This workflow searches 17 crystals that contain gallium for one whose formation energy equals -0.1754 eV/atom to within 0.0400 eV/atom, calculating candidates one after another with PBE+D3(BJ) in CP2K 2026.2. For each candidate, the volume per atom is known from previous calculations. The values are as follows.

\begin{tabular}{lr}
\hline
candidate & volume per atom (Å³) \\
\hline
Al3GaSbAs3 (Ima2) & 24.4 \\
Al4GaInN6 (Cm) & 11.4 \\
GaSb (Pa-3) & 26.5 \\
Ga3InSb2P2 (Fmm2) & 25.8 \\
GaIn2Sb3 (Imm2) & 33.3 \\
Ga6InSb4As3 (R3m) & 27.4 \\
AlGaIn2Sb4 (R3m) & 32.3 \\
AlGa4In3Sb8 (Cm) & 31.5 \\
Ga2InP3 (I-4m2) & 22.1 \\
NaAlGa (P4/nmm) & 21.0 \\
GaS (zinc blende) & 24.9 \\
GaSb2AsP2 (I-4m2) & 26.0 \\
AlGa3O6 (Cm) & 10.6 \\
GaIn2AsP2 (P3m1) & 24.9 \\
Ga2TeSe (P-3m1) & 27.7 \\
GaB3As2N2 (Cm) & 13.0 \\
Ga3Sb2As4P (R3m) & 26.4 \\
\hline
\end{tabular}

Earlier results for crystals that contain gallium indicate that a larger volume per atom mostly goes with a higher formation energy, and the workflow uses this to choose among the candidates.

Starting the search, GaS is calculated first and gives -0.3062 eV/atom.

The result falls short of the target, so the search moves to Ga3Sb2As4P, whose volume per atom of 26.4 Å³ is larger. It gives 0.0192 eV/atom.

The linear estimate from the last two results is a volume per atom of about 25.5 Å³. Among those left, Ga3InSb2P2 lies closest (25.8 Å³) and gives -0.1627 eV/atom.

The result matches the target of -0.1754 eV/atom within the tolerance, so the search stops with this crystal.